Which of 14 crystals of two elements has a volume per atom of 5.7 Å³, within 0.8 Å³? We calculate the volume per atom with optPBE-vdW in VASP, one candidate at a time. We already have the mean atomic mass for all the candidates, as listed here.

| candidate | structure | mean atomic mass (u) |
|---|---|---|
| CoGe | C2/m | 66 |
| Ge3Sn | P-4m2 | 84 |
| AlN | P4_2/mnm | 20 |
| PbO | CsCl type | 112 |
| SiS2 | Ibam | 31 |
| BN | wurtzite | 12 |
| SiGe3 | P-4m2 | 61 |
| Te2C | P4_2/mnm | 89 |
| ZnS | P6_3mc | 49 |
| Ta2N | P-31m | 125 |
| IrSi2 | fluorite | 83 |
| BeO | rock salt | 13 |
| CO | zinc blende | 14 |
| CdO | CsCl type | 64 |

Earlier results for crystals of two elements show that those with a higher mean atomic mass mostly have a larger volume per atom. We can use this to guide our choice. Starting with Ta2N, we get a volume per atom of 13.6 Å³. The result is above the target. Following the rule of thumb, we move to a lower mean atomic mass and choose Ge3Sn (84 u), which gives 27.2 Å³. For Ge3Sn the value went the wrong way, which the rule of thumb did not predict. This shows the mean atomic mass is only part of the story, and the search continues. We are above the target, so we go to BeO, whose mean atomic mass of 13 u is lower. This gives 6.1 Å³. This crystal matches the target closely enough, and the search is complete.